Among 13 crystals that contain lead, we search for one whose band gap is 2.4 eV within 0.1 eV. The candidates are calculated one by one with PBEsol, using PySCF. We took the structures as relaxed with PBE and did not relax them again.

Each candidate's mean atomic mass is already available and is shown in the table.

| candidate | mean atomic mass (u) |
|---|---|
| CaZr2PbO6 (P4/mmm) | 53 |
| CsPbBr3 (cubic perovskite) | 116 |
| Ge3Sn7Pb2 (P3m1) | 122 |
| GePb (P3m1) | 140 |
| Pb5Se4S (Immm) | 138 |
| HfPbO3 (cubic perovskite) | 87 |
| CsPbI3 (cubic perovskite) | 144 |
| CdPb5Se2S4 (C2/m) | 120 |
| BaZr2PbO6 (P4/mmm) | 62 |
| CdPbTeSe (Pmm2) | 132 |
| CsPbF3 (cubic perovskite) | 79 |
| CsPbCl3 (cubic perovskite) | 89 |
| PbF2 (fluorite) | 82 |

In crystals that contain lead, as earlier results show, the band gap mostly decreases as the mean atomic mass becomes higher. This served as our guide in the search. Our first candidate, BaZr2PbO6, gives a band gap of 3.2 eV. The result is above the target. We therefore pick CsPbF3, whose mean atomic mass is higher at 79 u, and obtain 2.7 eV. A straight-line estimate through the latest two results gives a mean atomic mass of about 89 u. Of the candidates not yet calculated, CsPbCl3 lies nearest, at 89 u, and yields 2.0 eV. A linear estimate from the last two results gives a mean atomic mass of about 83 u. The closest remaining candidate is PbF2, at 82 u. It gives 4.2 eV. The next candidate is chosen with a straight line through the last two results, which meets the target at a mean atomic mass of about 88 u. This is closest to HfPbO3 (87 u), which gives 2.4 eV. This is within the tolerance of the target value, so this crystal is the one we wanted and no further candidates need to be checked.